Finding the strain along [010] under uniaxial stress that gives Ga3InN4 (Pm) a wanted transverse strain

Here we search for the strain along [010] under uniaxial stress that gives Ga3InN4 (Pm) a transverse strain of -0.3 %, within 0.1 %, using PBE in VASP. The choice is limited to -2, -1, +1 and +2 %, the only settings at which runs can be made.

The search begins at -1 %, which gives 0.2 %.

The current value is too high. Since a crystal that is stretched in one direction usually shrinks across it, we choose +2 %, and the result is -0.5 %.

A straight line through the last two runs reaches the target at about +1.1 %. The nearest available setting is +1 %, which gives -0.2 %.

That meets the target: +1 % gives -0.2 %, after three runs.